## A search over the biaxial strain in the (0001) plane for a chosen volume per atom of CoNi2Cu2 (R3m)

For CoNi2Cu2 (R3m), the goal is a volume per atom of 11.054 Å³ within 0.020 Å³, and EAM calculations in LAMMPS 22 Jul 2025 are used to find the biaxial strain in the (0001) plane that achieves it. Only the settings -1.5, -0.75, 0, +0.75 and +1.5 % were available for the calculations, and any answer must be drawn from them.

A first calculation at +1.5 % gives 11.540 Å³. The value so far was too high. Because stretching a crystal usually gives it more volume, the next run used 0 %, which gave 11.286 Å³. A straight line through the last two runs reaches the target at about -1.37 %. The nearest available setting is -1.5 %, which gives 11.045 Å³. This meets the target of 11.054 Å³ within the tolerance, and the search stops.

For reference, the runs discussed so far are gathered below in the sequence in which they were performed.

| strain (%) | volume per atom (Å³) |
|---|---|
| 1.5 | 11.540 |
| 0 | 11.286 |
| -1.5 | 11.045 |